Screening films that contain oxygen for a target ionisation energy

My aim is a crystal among 9 films that contain oxygen with an ionisation energy of 4.968 eV, give or take 0.200 eV. I run r2SCAN+D3(BJ) calculations in VASP 6.6.1 for one candidate after another. I did not relax the structures in this step. They come from an earlier relaxation with PBEsol.

For each candidate, the band gap from earlier calculations is listed below.

| candidate | crystal structure | film | band gap (eV) |
|---|---|---|---|
| SnSiO4(010) | Cmmm | 12.9 Å | 2.03 |
| Bi2TeO2(101) | – | 8 Å, Bi at the surface | 1.25 |
| SiO2(110) | C222_1 | 4.4 Å | 6.27 |
| GeO2(0001) | P3_221 | 9.5 Å | 3.99 |
| BiSbTeO2(101) | – | 8 Å, Sb at the surface | 1.24 |
| AlGa2InO6(100) | – | 12 Å, In at the surface | 2.97 |
| InCuO2(11-20) | P6_3/mmc | 8.3 Å | 0.49 |
| Bi2SO2(101) | I4/mmm | 10.9 Å | 2.05 |
| Al2O3(0001) | – | 9 Å, Al at the surface | 5.69 |

For films that contain oxygen, the ionisation energy is mostly higher where the band gap is larger, according to earlier results. This guided my choice.

The first candidate is GeO2(0001), with an ionisation energy of 8.668 eV.

Since the result is too high, I moved to BiSbTeO2(101), whose band gap is smaller at 1.24 eV. The result is 4.987 eV.

I therefore ended the search here, since this is the crystal I set out to find.